Screening crystals that contain arsenic for a target density

One of 11 crystals that contain arsenic is wanted with a density of 6.460 g/cm³, within 0.100 g/cm³. Candidates are calculated one at a time with r2SCAN, using VASP 6.6.1. The following table gives the known mean atomic mass for every candidate.

| candidate | structure | mean atomic mass (u) |
|---|---|---|
| LaLuAs2 | P4/mmm | 115.93 |
| GaAs | NiAs type | 72.32 |
| GaAs | P6_3/mmc | 72.32 |
| In2BAs3 | P3m1 | 77.54 |
| Al2As | P4/nmm | 42.96 |
| Ga3AsP2 | Imm2 | 57.67 |
| InAs | rock salt | 94.87 |
| GaAs | rock salt | 72.32 |
| InAs | Fd-3m | 94.87 |
| La3ScAs4 | Pm-3m | 95.17 |
| Al3InAs4 | P-43m | 61.93 |

In earlier calculations on crystals that contain arsenic, a higher mean atomic mass has mostly been accompanied by a higher density, which gives the search a sensible direction.

The search starts with Al3InAs4, which gives 4.258 g/cm³. The value lies below the target. A higher mean atomic mass is needed, and La3ScAs4, with 95.17 u, gives 5.677 g/cm³. A straight line through the last two results puts the target at a mean atomic mass of about 113.51 u. Of the crystals left, LaLuAs2 comes closest with 115.93 u, and it gives 7.254 g/cm³. After three runs, the search ends without a match. Judging by the results gathered so far and the rule that steered the search, the crystal we are looking for should have its mean atomic mass somewhere between 95.17 u and 115.93 u, yet none of the candidates still untried falls in that window. The nearest result came from La3ScAs4, at 5.677 g/cm³.